### Locating the share of Ta replaced by Bi that gives Ta2O5 (Cmmm) a chosen lattice parameter a

For Ta2O5 (Cmmm), the question is which share of Ta replaced by Bi gives a lattice parameter a of 3.851 Å, to within 0.003 Å. It is answered with HSE06 calculations in the unnamed plane-wave code. The choice of setting is confined to 0, 8.33, 12.5 and 25 %.

Starting at 25 % gives 3.886 Å.

The search began at one end of the range, where the value came out too high. Moving to the only side left, 12.5 % gives 3.859 Å.

From the last two runs, a linear estimate places the target at roughly 8.8 %. The run at 8.33 %, the nearest setting, yields 3.851 Å.

That is close enough to 3.851 Å, and the search finishes here.